At which biaxial strain in the (110) plane does the volume per atom of ErP (rock salt) reach 22.4 Å³, within 0.1 Å³? This question is answered by calculations with PBEsol in VASP 6.6.1. Calculations can be carried out only at the following settings: 0, +1.2, +2.4 and +3.6 %.

A first calculation is made at 0 %. The result is 21.4 Å³. The value obtained so far is too low. Since stretching a crystal usually gives it more volume, the next run uses +2.4 %, which gives 22.1 Å³.

A straight line through the last two runs reaches the target at about +3.4 %. The nearest available setting is +3.6 %, which gives 22.4 Å³. With 22.4 Å³ at +3.6 %, the target is met.

For reference, the following table summarises every run in the sequence in which it was performed.

<table>
<tr><th>strain (%)</th><th>volume per atom (Å³)</th></tr>
<tr><td>0</td><td>21.4</td></tr>
<tr><td>2.4</td><td>22.1</td></tr>
<tr><td>3.6</td><td>22.4</td></tr>
</table>